# Target mean nearest-neighbour distance for SiC (wurtzite): search over share of Si replaced by Ge

For SiC (wurtzite), the share of Si replaced by Ge is varied until the mean nearest-neighbour distance comes to 1.9744 Å within 0.0050 Å. Runs use Quantum ESPRESSO with PBEsol. Calculations can be run at 0, 16.7, 50, 83.3 and 100 % and at no other settings.

A first run at 0 % yields 1.8833 Å.

Result of the first run, at the edge of the range: too low. The search therefore moves to the only side left and runs 16.7 %, obtaining 1.8904 Å.

Not far enough yet. The run at 50 %, further in the same direction, gives 1.9040 Å.

Since the last step fell short, the next run goes on to 83.3 % and gives 1.9358 Å.

The direction was right but the step too short. Going further, to 100 %, gives 1.9733 Å.

This meets the target 1.9744 Å within the tolerance. The search ends here, after five runs.